Adjustment of share of Na replaced by Li toward a set maximum zone-centre vibration frequency for NaYS2 (R-3m)

This search sought the share of Na replaced by Li giving NaYS2 (R-3m) a maximum zone-centre vibration frequency of 279.2 cm⁻¹, within 2.0 cm⁻¹. All runs used PET-OMAD-S with UPET 0.3.1. Runs were possible only at 0, 33.3, 66.7 and 100 %.

The first run, at 33.3 %, gave 275.3 cm⁻¹. Since the result was too low and the direction was not yet known, a run at 100 % was added. It returned 303.8 cm⁻¹.

Since the results at 33.3 % and 100 % bracketed the target, 66.7 % was tried next and gave 286.3 cm⁻¹. Results for the neighbouring settings 33.3 % and 66.7 % fell on either side of 279.2 cm⁻¹, both outside the tolerance, so no setting was found. Interpolating linearly gave about 45 %. The closest run was 33.3 %, with 275.3 cm⁻¹.